## Search over biaxial strain in the (100) plane for a target density in Li2AsPS6 (Cm)

The task for Li2AsPS6 (Cm) is to find the biaxial strain in the (100) plane that brings its density to 2.335 g/cm³, within 0.006 g/cm³, using r2SCAN calculations in VASP 6.6.1. Runs can be done at 0, +1, +2 and +3 % only.

At +3 %, the first calculation returns 2.293 g/cm³.

With the value too low and the fact that stretching a crystal usually lowers its density, +2 % is the next setting to run. It yields 2.331 g/cm³.

Close enough to 2.335 g/cm³. Done after two runs.